Here is a search problem. Which of these 8 sheets that contain oxygen has an ionisation energy of 9.12 eV to within 0.10 eV? We answer it with VASP at the HSE06 level, one candidate after another. A relaxation with LDA provided the crystal structures for these calculations. From earlier calculations we already know the band gap of every candidate:

| candidate | band gap (eV) |
|---|---|
| ZrO2 | 6.37 |
| SnO | 3.23 |
| ZrSnO4 | 4.45 |
| TiO2 | 4.45 |
| ZnO | 2.25 |
| MgO | 4.30 |
| CrClO | 3.43 |
| PbO | 3.67 |

For sheets that contain oxygen, earlier results show the band gap and the ionisation energy mostly rising together, so a larger band gap suggests a higher ionisation energy. That guides our choice. We start with ZnO, which gives 4.91 eV. Since the result is too low, ZrSnO4 comes next. Its band gap of 4.45 eV is larger. The calculation gives 9.11 eV. So this crystal is the one we were looking for.